Which of 9 crystals that contain gallium has a formation energy of -0.490 eV/atom, within 0.070 eV/atom? The formation energy is calculated with PBE in VASP, one candidate at a time. The table lists the mean nearest-neighbour distance of each candidate from earlier calculations.

\begin{tabular}{lr}
\hline
candidate & mean nearest-neighbour distance (Å) \\
\hline
Al5GaP6 (Cm) & 2.381 \\
Sr2VGaO6 (P4/mmm) & 2.059 \\
GaSb2As2P (I-4m2) & 2.623 \\
Sc2GaInN4 (P-42m) & 2.056 \\
Ga5InAs3P3 (P3m1) & 2.430 \\
AlGaIn2O6 (P-6m2) & 1.985 \\
SmGa3Pt (I-4m2) & 2.693 \\
GaCoCuAs (Pmn2\_1) & 2.361 \\
Al2Ga3InP6 (Cm) & 2.392 \\
\hline
\end{tabular}

Among crystals that contain gallium, those with a larger mean nearest-neighbour distance mostly have a higher formation energy. We use this trend to choose the next candidate.

For the first candidate, GaSb2As2P, the formation energy is 0.173 eV/atom. Above target. We move to a smaller mean nearest-neighbour distance and calculate Al2Ga3InP6, at 2.392 Å. This gives -0.443 eV/atom. This crystal meets the target. No further candidates are needed.